Screening films with (100) faces for a target electron affinity

Which of the 8 films with (100) faces reaches an electron affinity of 3.513 eV, within 0.030 eV? We answer this by calculating candidates one at a time with r2SCAN in GPAW. We did not relax the structures with the same method. They had been relaxed with LDA before these calculations.

The table below lists the band gap of each candidate, taken from earlier calculations.

```
candidate       crystal structure                     film  band gap (eV)
ZrTiO4(100)                 I-4m2                    7.7 Å            3.5
Ga3SbAsP(100)                Imm2                   10.1 Å            0.7
AlGa3O6(100)                    –  12 Å, Al at the surface            3.5
Ga3InO6(100)                    –  12 Å, In at the surface            2.9
HfO2(100)                       –   9 Å, Hf at the surface            3.8
Hf3Sn2O10(100)                  –   9 Å, Sn at the surface            1.0
Ga2O3(100)                      –  12 Å, Ga at the surface            3.1
Ga3AsP2(100)                I-4m2                    7.7 Å            1.3
```

We let earlier results guide the search. For films with (100) faces, those with a larger band gap have mostly shown a smaller electron affinity. A first run for Ga3SbAsP(100) yields 4.172 eV. Since the value is too high, we picked Hf3Sn2O10(100), which has a larger band gap of 1.0 eV. The result is 4.623 eV. Here the rule of thumb fails. Hf3Sn2O10(100) moves away from the target, so more than the band gap matters. Since the value is too high, we picked Ga3InO6(100), which has a larger band gap of 2.9 eV. The result is 3.964 eV. The target lies lower, so we went to a crystal with a larger band gap: ZrTiO4(100), at 3.5 eV, which gives 3.516 eV. This crystal meets the target within the tolerance, so no further candidates were needed after four runs.